Among 11 sheets that contain bismuth, one with a band gap of 0.457 eV is wanted, to within 0.030 eV. The band gap is obtained for each candidate in turn with rVV10, using the unnamed plane-wave code.

Values of the mean nearest-neighbour distance for all candidates, obtained in earlier calculations, are collected in the table below.

```
candidate             form  mean nearest-neighbour distance (Å)
ScBiSb2Te6    single layer                                2.996
BiSe2         single layer                                2.638
Bi2Se3        single layer                                2.828
Bi5SbTe9      single layer                                3.122
Bi3Sb5Se6S6   single layer                                2.680
Bi2Te3            2 layers                                3.150
Al2Bi2As3Cl3  single layer                                2.447
SnBiSbS4      single layer                                2.814
Bi5Sb3Se6S6   single layer                                2.713
In2Bi2Sb2Te9      2 layers                                3.040
Bi4Sb2Te9         2 layers                                3.112
```

Previous work on sheets that contain bismuth shows that a larger mean nearest-neighbour distance usually goes with a smaller band gap. Within sheets that contain bismuth, this serves as a guide when choosing which candidate to calculate.

Beginning with Bi2Se3, the result is 1.093 eV. The value is too high. A crystal with a larger mean nearest-neighbour distance is taken next, Bi2Te3 (3.150 Å), and gives 0.453 eV. This crystal matches the target within the tolerance and is the one sought.